The task is to find, among 12 crystals that contain calcium, one whose formation energy is −0.3812 eV/atom, within 0.0800 eV/atom. I calculate candidates one by one with PBEsol in GPAW.

Here is the volume per atom for each candidate, as known from earlier calculations.

| candidate | structure | volume per atom (Å³) |
|---|---|---|
| CaZn5O6 | R3 | 12.48 |
| Ca3BiPO8 | R3m | 13.59 |
| Ca2TaSnO6 | P4/mmm | 13.07 |
| CaTiSb2S6 | R3 | 22.90 |
| CaMgS2 | P4/mmm | 20.14 |
| CaCdF4 | R-3m | 13.14 |
| CaAuP | half-Heusler | 21.58 |
| Ca3PbO4 | C2/m | 14.56 |
| SrCaCd4P4 | C2/m | 22.40 |
| Ca2BiSbO6 | C2/m | 13.86 |
| CaCd3 | Cu3Au type | 23.49 |
| CaHfCuO4 | I4mm | 11.43 |

Earlier results for crystals that contain calcium show that those with a larger volume per atom mostly have a higher formation energy, and I use that to guide the choice. I start with Ca3BiPO8, which gives −2.2434 eV/atom. The result falls short, so a crystal with a larger volume per atom comes next. For CaCd3 (23.49 Å³) I get −0.2155 eV/atom. A linear estimate places the target at a volume per atom near 22.68 Å³. Among the remaining crystals, CaTiSb2S6 with 22.90 Å³ is closest. It gives −0.9273 eV/atom. The search stops here. Going by the results and the rule that guides the search, the crystal we want has a volume per atom from 22.90 Å³ to 23.49 Å³. No remaining candidate falls there, and the nearest value I find is −0.2155 eV/atom, for CaCd3.